Biaxial strain in the (110) plane and the mean nearest-neighbour distance of TlPd3 (I4/mmm)

At which biaxial strain in the (110) plane does the mean nearest-neighbour distance of TlPd3 (I4/mmm) reach 2.817 Å, within 0.001 Å? Calculations with MS2 in VASP answer this. Only the settings 0, +0.5, +1 and +1.5 % are available for runs.

A first run at 0 % gives 2.803 Å. The value so far is too low. It is known that stretching a crystal usually moves its atoms apart. The next run therefore used +0.5 % and gave 2.809 Å. A linear estimate from the last two runs points to about +1.17 %. We run the closest setting, +1 %, and get 2.815 Å. The step helped but was too small. Going on to +1.5 % gives 2.821 Å. No setting meets the target of 2.817 Å. It falls between the results for +1 % and +1.5 %, which are neighbours. Both miss the tolerance. +1 % comes closest, at 2.815 Å. Linear interpolation places the target near +1.17 %.